**Determination of the biaxial strain in the (001) plane required for a target mean nearest-neighbour distance in ZrCrN2 (P4/mmm)**

The aim was to identify the biaxial strain in the (001) plane at which ZrCrN2 (P4/mmm) has a mean nearest-neighbour distance of 2.159 Å, within 0.001 Å. To this end, PBEsol calculations were carried out with GPAW. Runs can be performed only at the settings 0, +0.75, +1.5 and +2.25 %, and no intermediate values are accessible.

The search was started at 0 %, where 2.174 Å was found. The first run sat at the edge of the available settings and exceeded the target. The search therefore moved inward to +1.5 %, where the result was 2.164 Å. The target is reached at about +2.25 % according to a straight line through the last two results. At +2.25 %, the closest available setting, 2.158 Å was found. With this value, the target is reproduced within the tolerance, and the search was terminated.

The runs described above are summarized below in chronological order.

| strain (%) | mean nearest-neighbour distance (Å) |
|---|---|
| 0 | 2.174 |
| 1.5 | 2.164 |
| 2.25 | 2.158 |